We look for the pressure at which MoC (WC type) has a Debye temperature of 843.46 K, within 1.00 K, and run PBEsol calculations in VASP 6.6.1 to find it. For this question, the data set offers runs at 0, 2.5, 5 and 10 GPa and nowhere else.

At 0 GPa, the first calculation yields 821.54 K. A value that is too low at the outermost setting leaves only one direction open. The search therefore tries 5 GPa next and obtains 832.95 K. From a linear estimate through the last two points, the target lies near 9.6 GPa. We take 10 GPa, the nearest setting, and get 843.61 K. That matches the target of 843.46 K within the tolerance, and the search ends after three runs.

Here, in chronological order, are all the runs covered above.

| pressure (GPa) | elastic Debye temperature (K) |
|---|---|
| 0 | 821.54 |
| 5 | 832.95 |
| 10 | 843.61 |